Using PET-MAD-S 1.6 in UPET, we search for the biaxial strain in its plane that brings the film height of La2GeBr2 (single layer) to 6.91 Å, accepting any result within 0.01 Å. The calculations can be done at 0, +0.8, +1.6 and +2.4 % and at no other settings.

Our first calculation was done at +2.4 %. It gives 6.88 Å. The first run already used the setting at the end of the range, and its value came out too low. Only settings on one side remain, so the next run used +0.8 %, which gave 6.98 Å. Drawing a straight line through the last two results puts the target at roughly +1.92 %. The next run was therefore at +1.6 %, the nearest available setting, and gives 6.93 Å. No available setting meets the tolerance. The neighbours +1.6 % and +2.4 % bracket the target of 6.91 Å, yet both miss it. Of the two, +1.6 % comes closest with 6.93 Å, and interpolating linearly between them puts the target near +1.92 %.